I want to know at what biaxial strain in the (111) plane the mean nearest-neighbour distance of MgTe2 (Pa-3) comes to 2.852 Å, within 0.002 Å, and I determine this from r2SCAN calculations run in VASP 6.6.1. I can run the calculation at -1.5, 0, +1.5 and +3 % and at no other setting.

At 0 % the result is 2.832 Å. Status: the value is too low. From physics, stretching a crystal usually moves its atoms apart. I therefore ran +1.5 % next, which returned 2.842 Å.

From the last two runs, a linear estimate points to about +3.0 %, so I chose +3 % as the nearest available setting. It gives 2.852 Å. That is close enough. The answer is +3 %, with 2.852 Å, found in three runs.